Which of 10 crystals of space group Pnma has a volume per atom of 14.23 Å³, within 0.50 Å³? We calculate the volume per atom for one candidate at a time with PBE+U in VASP.

Each candidate comes with a known mean atomic mass, as listed below.

| candidate | mean atomic mass (u) |
|---|---|
| Cs2Co2O3 | 61.7 |
| Gd3InP3 | 97.1 |
| Gd2RhAs3 | 107.0 |
| TbMnO3 | 52.4 |
| FeCoGeO4 | 35.9 |
| GdAgSiO4 | 51.0 |
| LiEuAs | 77.9 |
| GdMgAl2 | 58.9 |
| EuPtSb | 156.3 |
| GdDyPt | 171.6 |

Within crystals of space group Pnma, earlier results show the mean atomic masses and volumes per atom mostly rising together, with a higher mean atomic mass usually meaning a larger volume per atom. This is what guides our choice.

1. We start with GdMgAl2, which gives 22.01 Å³.
2. The result is above the target, so we pick a crystal with a lower mean atomic mass. GdAgSiO4, at 51.0 u, gives 14.45 Å³.

So this is the crystal in question, and no further candidates need to be checked.